**Searching crystals of two elements for a target band gap**

Our goal is a band gap of 5.214 eV, within 0.200 eV, among 10 crystals of two elements. We run G0W0@r2SCAN in VASP 6.6.1 on one candidate at a time. We did not relax the structures with the same method. They had already been relaxed with HSE06. The table below lists the mean atomic mass of each candidate, which is already known.

<table>
<tr><th>candidate</th><th>mean atomic mass (u)</th></tr>
<tr><td>Ga4C3 (R-3m)</td><td>44.99</td></tr>
<tr><td>SiGe (P-6m2)</td><td>50.36</td></tr>
<tr><td>MgAs4 (P2_1/c)</td><td>64.80</td></tr>
<tr><td>SiGe (P6_3mc)</td><td>50.36</td></tr>
<tr><td>ZrO2 (rutile)</td><td>41.07</td></tr>
<tr><td>SiSn (P6_3mc)</td><td>73.40</td></tr>
<tr><td>ZrO2 (P4_2/nmc)</td><td>41.07</td></tr>
<tr><td>BeSe (NiAs type)</td><td>43.99</td></tr>
<tr><td>Zn3P2 (P4_2/nmc)</td><td>51.62</td></tr>
<tr><td>ZrO2 (P2_1/c)</td><td>41.07</td></tr>
</table>

For crystals of two elements, earlier results suggest that the mean atomic mass and the band gap move in opposite directions: a higher mean atomic mass mostly means a smaller band gap. The choice of candidate follows this rule.

1. The first candidate is Zn3P2, and its band gap comes out as 0.989 eV.
2. To bring the result up, we choose ZrO2 (rutile), whose mean atomic mass of 41.07 u is lower. Its result is 5.338 eV.

This is the one we were looking for, found after two runs.